## Screening crystals of space group P-4m2 for a chosen value of the minimum direct gap

To find which of 10 crystals of space group P-4m2 reaches a minimum direct gap of 3.00 eV within 0.10 eV, the candidates are calculated one by one with LDA in GPAW 26.7.0.

Listed in the following table is the volume per atom of each candidate, as obtained in earlier calculations.

| candidate | volume per atom (Å³) |
|---|---|
| CaScGaC2 | 15.8 |
| ZrHf3O8 | 10.6 |
| AlBP2 | 15.4 |
| MgHgS2 | 23.2 |
| AlGa2InP4 | 21.2 |
| GaAlN2 | 10.9 |
| ScAlN2 | 12.0 |
| Al2BiSb | 29.6 |
| CaZnO2 | 13.7 |
| AlGa2InAs4 | 23.5 |

For crystals of space group P-4m2, earlier results indicate that a larger volume per atom usually comes with a smaller minimum direct gap. The search uses this as a guide.

The first candidate is ScAlN2, with a minimum direct gap of 2.82 eV.

Next comes GaAlN2, chosen for its smaller volume per atom of 10.9 Å³ because the last result was too low, and it yields 2.96 eV.

The tolerance is satisfied, which identifies this crystal as the one the search was looking for.